**Matching a target maximum atomic spin moment across crystals that contain zirconium**

Which of 11 crystals that contain zirconium has a maximum atomic spin moment of 1.46 μB, within 0.10 μB? We calculate the maximum atomic spin moment one candidate at a time with PBEsol in CP2K.

Earlier calculations give the volume per atom for every candidate, as the following table shows.

```
candidate	volume per atom (Å³)
Zr3VRuMoSi3 (Pm)	16.1
ZrCrAgTe4 (P2/m)	27.3
ZrCrAgSe4 (P2/m)	22.5
Zr3V2MoSi3 (Amm2)	16.3
ZrCrN2 (P4/mmm)	10.7
ZrVF6 (Fm-3m)	16.5
Ba2ZrVO6 (P4/mmm)	13.5
ZrCrAgS4 (P2/m)	19.6
ZrRu6Si6 (P6/mmm)	14.3
ZrTiCoSi2 (I-4m2)	15.0
Sr2ZrRuO6 (I4/m)	13.0
```

Among crystals that contain zirconium, a larger volume per atom mostly goes with a larger maximum atomic spin moment, according to earlier results. This guides which candidate we try. We begin with ZrCrAgS4 and obtain a maximum atomic spin moment of 3.12 μB. The result is too high. Next comes Sr2ZrRuO6, whose volume per atom is smaller at 13.0 Å³, and it yields 1.43 μB. So this crystal is the one we look for, found after two runs.